For ZnS (zinc blende), the biaxial strain in the (001) plane giving a minimum direct gap of 2.73 eV within 0.01 eV is located with r2SCAN calculations in VASP. The accessible settings are limited to -1.5, 0, +1.5 and +3 %.

A first run at 0 % gives 2.71 eV. Too low, but with one run the direction is unknown. A second run at +3 % gives 2.46 eV. Wrong direction, so we turn to −1.5 %, on the other side, which gives 2.73 eV. The result matches the target of 2.73 eV within tolerance, and no further runs are needed.